Which biaxial strain in the (001) plane gives Cd2SeS (P-4m2) the wanted density?

The question here is at which biaxial strain in the (001) plane the density of Cd2SeS (P-4m2) reaches 5.217 g/cm³, within 0.010 g/cm³. Calculations with Stillinger-Weber in LAMMPS answer it. Since the calculations can only be done at 0, +1.5, +3 and +4.5 %, the question really comes down to which of these settings gets closest.

The first run, at 0 %, gives 5.315 g/cm³. The current result is too high, and stretching a crystal usually lowers its density. Putting those two together, the next setting to try was +1.5 %. It gave 5.221 g/cm³. That is within the tolerance, so the search stops here.